For AuSn (NiAs type) I wanted the strain along [1-100] under uniaxial stress at which the volume per atom reaches 22.87 Å³, within 0.01 Å³. I searched for it with PBEsol calculations in SIESTA. The settings are limited to 0, +1, +2 and +3 %, so any run has to use one of them.

I started at 0 %, which gave 22.83 Å³. At this point the result was too low. It is known that stretching a crystal usually gives it more volume, and that told me which side to search on. The next setting was +1 %, with a result of 22.87 Å³. This run meets the target. The answer is +1 %, with 22.87 Å³, found in two runs.